For Al6PN5 (P3m1), we look for the biaxial strain in the (0001) plane that brings the strain normal to the plane to 1.5 %, within 0.2 %. The runs are done with PBEsol in the unnamed code. Runs can only be done at -2, -1, +1 and +2 %. Nothing in between is available.

The search begins at -1 %, with a result of 0.6 %. We know that a crystal that is stretched in a plane usually gets thinner across it. With the value so far too low, the next setting to try is -2 %. It gives 1.6 %.

The search ends at -2 %, where the value of 1.6 % meets the target of 1.5 %. Linear interpolation between the runs places an exact 1.5 % near -1.90 %.